Here is the question. Which of these 9 crystals that contain zinc has a maximum zone-centre phonon frequency without LO shift of 516 cm⁻¹, within 20 cm⁻¹? We calculate the maximum zone-centre phonon frequency without LO shift one candidate at a time, with SevenNet-0+D3(BJ) in SevenNet.

The table below lists the volume per atom for each candidate. These values come from earlier calculations.

| candidate | structure | volume per atom (Å³) |
|---|---|---|
| Mg3Zn4CdO8 | Pm | 12.55 |
| ZnSnSe2 | R3m | 26.92 |
| Mg4ZnHgO6 | P-3m1 | 10.25 |
| Zn2HgO3 | R3 | 13.88 |
| Sc2ZnSiO6 | P2_1/c | 9.76 |
| MgZnSn2O4 | P4mm | 13.98 |
| ZnCdCl4 | P2/m | 23.60 |
| MgZnSi2O6 | R3 | 8.97 |
| Zn4TeSe3 | P3m1 | 24.07 |

For crystals that contain zinc, a larger volume per atom mostly goes with a lower maximum zone-centre phonon frequency without LO shift. That is what earlier results show. So it guides which candidate we pick. The search begins with Mg4ZnHgO6. Its maximum zone-centre phonon frequency without LO shift is 607 cm⁻¹. Above target. We go to Mg3Zn4CdO8, with its larger volume per atom of 12.55 Å³, and get 588 cm⁻¹. The value is above the target. Next comes a crystal with a larger volume per atom: MgZnSn2O4, at 13.98 Å³. Its result is 528 cm⁻¹. This is close enough to 516 cm⁻¹. So this crystal is the one we wanted.